### Determination of the biaxial strain in the (001) plane at which WSeS (Cm) attains a prescribed minimum direct gap

The task is to find the biaxial strain in the (001) plane at which the minimum direct gap of WSeS (Cm) reaches 0.801 eV, within 0.040 eV. This is answered by calculations with PBE+D3(BJ) in GPAW. Only the settings -2, -1, 0, +1 and +2 % are available for the runs.

A first run is made at 0 %. It gives 1.242 eV. This exceeds the target. To learn which way to go, a second run is made at +1 %, which gives 1.023 eV. Drawing a straight line through the last two points puts the target near +2.0 %. The next run is therefore made at +2 %, the nearest available setting, and gives 0.821 eV. This lies within the tolerance of the target value, and no further runs are needed.